# Which biaxial strain in the (0001) plane gives Ge2BiSb3Te8 (R3m) the required strain normal to the plane

We search for the biaxial strain in the (0001) plane that brings the strain normal to the plane of Ge2BiSb3Te8 (R3m) to -0.7 % within 0.1 %, using PET-MAD-S 1.6 in UPET. The available runs cover -1, -0.5, +0.5 and +1 % and no settings in between.

A first calculation at -1 % returns 1.3 %. The current result is too high, and a crystal that is stretched in a plane usually gets thinner across it. The search therefore tries -0.5 % next and obtains 0.6 %. The linear estimate from the last two runs puts the target near +0.43 %. We run the closest setting, +0.5 %, and get -0.7 %. That meets the target of -0.7 % within the tolerance, and the search stops.